The search concerns Li (fcc): which thickness of a film with (001) faces gives a mean nearest-neighbour distance of 3.0746 Å, within 0.0006 Å? It is carried out with revPBE in VASP 6.6.1. Calculations are possible at 6.5, 10.8, 15.1 and 19.4 Å and at no other setting.

The first run is made at 6.5 Å. Result: 3.0931 Å.

An extreme setting was used first and produced a result above the target. Only one side of the range is left to search. 15.1 Å gave 3.0761 Å.

The direction was right, the step too short. The next run, at 19.4 Å, gives 3.0747 Å.

The target is reached within the tolerance, and the search is stopped.

The table below lists the runs described above, in the sequence in which they were performed.

```
thickness (Å)	mean nearest-neighbour distance (Å)
6.5	3.0931
15.1	3.0761
19.4	3.0747
```